Which of 12 crystals of the CsCl type has a lattice parameter a of 3.18 Å, within 0.06 Å? To answer this, I calculated the lattice parameter a of one candidate after another with PBEsol in the unnamed plane-wave code.

The mean atomic mass of each candidate is already known and is listed in the following table.

| candidate | mean atomic mass (u) |
|---|---|
| GdRh | 130 |
| CuO | 40 |
| LuPd | 141 |
| RbBr | 83 |
| AlCu | 45 |
| CsAu | 165 |
| SrTe | 108 |
| TiAs | 61 |
| MnS | 43 |
| LiH | 4 |
| NiTi | 53 |
| TiNi | 53 |

For crystals of the CsCl type, earlier calculations show that the lattice parameter a mostly rises with the mean atomic mass: a higher mean atomic mass usually comes with a larger lattice parameter a. This guided my choice.

The first candidate is CsAu, whose lattice parameter a comes out as 4.16 Å.

To bring the result down, I turned to RbBr, which has a lower mean atomic mass of 83 u. Its result is 4.07 Å.

Because this is too high, I picked LiH next, with a lower mean atomic mass (4 u). The calculation yields 2.49 Å.

A linear estimate from the last two points gives a mean atomic mass of about 38 u, so I chose CuO, whose mean atomic mass of 40 u is the nearest among the remaining candidates. This gives 2.59 Å.

The value is below the target. Moving to a higher mean atomic mass, I calculated NiTi, whose mean atomic mass is 53 u, and found 2.97 Å.

Linearly, the last two results suggest a mean atomic mass of roughly 60 u. The nearest remaining candidate, TiAs (61 u), gives 3.15 Å.

The calculation for TiAs gives 3.15 Å, which meets the target of 3.18 Å.